Finding the thickness of a film with (100) faces at which AlNi (C2/m) reaches a given density of states near the Fermi level

A value of the thickness of a film with (100) faces is looked for at which the density of states near the Fermi level of AlNi (C2/m) lies within 0.006 states/eV per atom of 0.563 states/eV per atom. The calculations are done in VASP with r2SCAN. The choice of settings is limited, since a run can be set up only at 5.3, 10.7, 16 and 21.4 Å.

First, the calculation is run at 5.3 Å, giving 0.667 states/eV per atom.

A value that is too high was found at the first setting, which lies at the edge of the available range. All remaining candidates are on one side of it. 16 Å is therefore chosen, and the result is 0.547 states/eV per atom.

The target lies between the results at 5.3 Å and 16 Å, so the next run is made at 10.7 Å, between the two. It gives 0.564 states/eV per atom.

The result is close enough to the target, 0.563 states/eV per atom, and no further runs are needed. In total, three runs were made.